The goal is to find the strain along [001] under uniaxial stress that brings the density of states near the Fermi level of Mn2ZnNi4Ge (C2/m) to 0.506 states/eV per atom, with a tolerance of 0.005 states/eV per atom. Each run is an LDA calculation in CP2K 2026.2. The crystal structures had been relaxed with PBEsol before these calculations. The available runs cover -2.4, -1.2, 0, +1.2 and +2.4 %, and no other settings.

The calculation at 0 % comes out at 0.477 states/eV per atom. We are below the target. To find out which direction helps, we run at +1.2 % as well, which gives 0.507 states/eV per atom. This lies within the tolerance of the target, so no further runs are needed. By interpolation, the setting for exactly 0.506 states/eV per atom is about +1.16 %.